The biaxial strain in the (0001) plane is sought at which ZrTe2 (CdI2 type) has a density of 6.81 g/cm³, to within 0.01 g/cm³. The density is calculated with PBE+D3(BJ) using VASP. Runs can be performed at -0.5, 0, +0.5 and +1 %, and at no other setting.

Starting at 0 %, the calculation returns 6.76 g/cm³.

It is known that stretching a crystal usually lowers its density. As the value was too low, the search moved to -0.5 %, and the result was 6.81 g/cm³.

The deviation from the target is within the tolerance. The search therefore ends.